At which strain along [001] under uniaxial stress does the volume per atom of MgGeO3 (C2/c) come to 11.08 Å³, within 0.01 Å³? The search answers this with PET-MAD-S 1.6 calculations in UPET 0.3.1. Calculations are available only at 0, +1.2, +2.4 and +3.6 %.

The starting point is 0 %. There the value is 10.86 Å³. A result that is too low calls for a change of setting. The change is chosen because stretching a crystal usually gives it more volume. +1.2 % is taken next. It yields 10.93 Å³. The straight line through the last two points gives +3.8 %. The nearest possible setting is +3.6 %. There the value is 11.07 Å³. The result matches the target of 11.08 Å³ within the tolerance. No further run is needed.